### Searching among crystals that contain molybdenum for a target longitudinal speed of sound

To find the crystal among 12 crystals that contain molybdenum whose longitudinal speed of sound is 8.62 km/s, within 0.10 km/s, the candidates were calculated one by one with UPET at the PET-MAD-S 1.6 level. The volume per atom of each candidate is already known from earlier calculations and is listed in the table below.

\begin{tabular}{lrr}
\hline
candidate & structure & volume per atom (Å³) \\
\hline
NbMoN2 & P-31m & 10.422 \\
TaWMo2As4 & Pmm2 & 16.479 \\
RuMoGe & P-6m2 & 14.563 \\
HfMo2N3 & Cm & 10.723 \\
ZrHfMo2N4 & P2/m & 11.067 \\
Nb2MoN3 & Cmcm & 10.495 \\
Ti4MoC2N3 & R3m & 9.873 \\
Zr3Mo3C2N4 & P-3m1 & 11.694 \\
Ta2WMoCN & P2/m & 12.904 \\
WMo5N6 & C2/m & 9.986 \\
Mo2P3F3 & Cmmm & 20.327 \\
TiNb2MoN4 & P-6m2 & 10.357 \\
\hline
\end{tabular}

Since earlier results for crystals that contain molybdenum show that a larger volume per atom generally comes with a lower longitudinal speed of sound, this was used as a guide in the search. The first candidate is Nb2MoN3, whose longitudinal speed of sound comes out as 7.44 km/s. Because the last result is too low, WMo5N6 was taken next, as its volume per atom of 9.986 Å³ is smaller, and the calculation gives 7.06 km/s. This does not fit the rule of thumb, since the result for WMo5N6 is further from the target, which means that more than the volume per atom is involved, and the search continues. Because the last result is too low, Ti4MoC2N3 was taken next, as its volume per atom of 9.873 Å³ is smaller, and the calculation gives 8.69 km/s. This is close enough to the target of 8.62 km/s, so this crystal is the one that was sought, found after three runs.